At which thickness of a film with (110) faces does the mean nearest-neighbour distance of Ca3BN3 (P4/mmm) reach 1.8819 Å, within 0.0007 Å? Calculations with PBEsol in GPAW 26.7.0 answer this. Runs are possible only at 5, 7.5, 10 and 12.5 Å.

Starting at 7.5 Å, the result is 1.8801 Å. The result lies below the target, and a single run gives no direction. The run at 10 Å gives 1.8819 Å. The tolerance is met, which completes the search after two runs.